Among 11 crystals of three elements, one is sought whose band gap equals 3.260 eV to within 0.200 eV. Candidates are calculated in turn with TASK, using VASP 6.6.1. Structural relaxation preceded these calculations and was carried out with HSE06.

The following table gives the mean atomic mass of every candidate, which is available beforehand:

| candidate | structure | mean atomic mass (u) |
|---|---|---|
| Mg5HgO6 | P-6m2 | 35 |
| MgZn3Se4 | Cm | 67 |
| ScAuO2 | R-3m | 68 |
| BaSr3O4 | Pm-3m | 58 |
| Zn6SeS5 | P-62m | 53 |
| Mg5ZnO6 | P-6m2 | 24 |
| SiC2N4 | Pn-3m | 15 |
| Cd2SnO4 | Pbam | 58 |
| Na3SbSe4 | I-43m | 63 |
| Mg5CdO6 | P-6m2 | 27 |
| MgSiO3 | R-3 | 20 |

Among crystals of three elements, a higher mean atomic mass has generally gone together with a smaller band gap in earlier results, and the search makes use of this. The first calculation concerns Zn6SeS5, and the result is 1.350 eV. Since the value is too low, Mg5HgO6 is calculated next, its mean atomic mass (35 u) being lower. The result is 0.694 eV. For Mg5HgO6, the value departs from the target rather than approaching it, which shows that the mean atomic mass is not all that matters. The search goes on. Being too low, this result points to a crystal with a lower mean atomic mass. The choice falls on SiC2N4 (15 u), which yields 5.579 eV. A straight line through the last two results places the target at a mean atomic mass of about 24 u. Of the remaining candidates, Mg5ZnO6 comes nearest (24 u), and it gives 4.454 eV. The value lies above the target. The search therefore turns to Mg5CdO6, whose mean atomic mass of 27 u is higher, and obtains 3.248 eV. Since this result is within the tolerance, the crystal in question is the one looked for.